**Setting the lattice parameter a of AlIn5Sb6 (Cm) by variation of share of In replaced by Cd**

Task: find the share of In replaced by Cd at which AlIn5Sb6 (Cm) has a lattice parameter a of 20.3666 Å (tolerance 0.0100 Å). Calculations are run with PW91 in SIESTA 5.4.2. Only the settings 0, 6.67, 10 and 20 % are available for calculation.

A first run at 6.67 % gives 20.2703 Å. The value is below the target. A second run at 10 % is made to find the direction and gives 20.3629 Å. This meets the target of 20.3666 Å within the tolerance. No further runs were made.